One candidate at a time, the band gap of 9 crystals that contain indium is calculated with PBE in VASP 6.6.1 until one lies within 0.05 eV of 0.68 eV. For every candidate, the known mean atomic mass is given in the following table.

| candidate | structure | mean atomic mass (u) |
|---|---|---|
| ScIn3N4 | P-43m | 56 |
| In3AsPN | P3m1 | 77 |
| InCuSe2 | I-42d | 84 |
| Al3InN4 | P3m1 | 31 |
| ScAl2In2N5 | C2/m | 40 |
| AlGaIn2N4 | P-42m | 48 |
| InFeNiO4 | R3m | 42 |
| Ti2InFe4As | R-3m | 64 |
| Al2GaInAsP3 | Ima2 | 51 |

In earlier results for crystals that contain indium, the band gap is mostly smaller where the mean atomic mass is higher. This is used to choose the next candidate.

1. The search opens with Ti2InFe4As, which gives 0.00 eV.
2. Since the result is below the target, the next candidate has a lower mean atomic mass. The choice is AlGaIn2N4 (48 u), which gives 0.68 eV.

Here the search stops, since this crystal meets the target within the tolerance.